Matching a wanted Debye temperature within crystals that contain aluminium

This section describes a search over 14 crystals that contain aluminium. The target is a Debye temperature of 123.7 K, with a tolerance of 20.0 K, and each Debye temperature is computed with PBE in SIESTA, one candidate at a time. From earlier calculations, the mean nearest-neighbour distance of each candidate is already known. The values are listed below.

| candidate | structure | mean nearest-neighbour distance (Å) |
|---|---|---|
| AlInO3 | cubic perovskite | 2.0181 |
| Al2GaSb3 | I-4m2 | 2.7060 |
| TiAlRu2 | Heusler | 2.6408 |
| TiAl6W | P4/mmm | 2.7062 |
| ZnAlAu | half-Heusler | 2.6320 |
| Ba2TaAlO6 | Fm-3m | 2.1699 |
| Al6P5N | P31m | 2.1973 |
| AlIn | R-3m | 3.1063 |
| Al2CdSe4 | spinel | 2.6090 |
| HgAl2Se4 | spinel | 2.6099 |
| Al2SbAs | P-4m2 | 2.5729 |
| AlW3 | Pm-3n | 2.5793 |
| Sc2AlInO6 | R3 | 2.0040 |
| Al3Ag | Cu3Au type | 2.8819 |

In crystals that contain aluminium, as earlier results show, the Debye temperature mostly decreases as the mean nearest-neighbour distance becomes larger. This served as our guide in the search.

For Sc2AlInO6, the first candidate, the calculated Debye temperature is 592.5 K.

Too high, so we move to a larger mean nearest-neighbour distance. The candidate Al3Ag has 2.8819 Å and gives 276.6 K.

Since the value is too high, the next choice is AlIn, with a larger mean nearest-neighbour distance of 3.1063 Å. Its result is 116.7 K.

This is within the tolerance of the target value, so this crystal is the one we wanted and no further candidates need to be checked.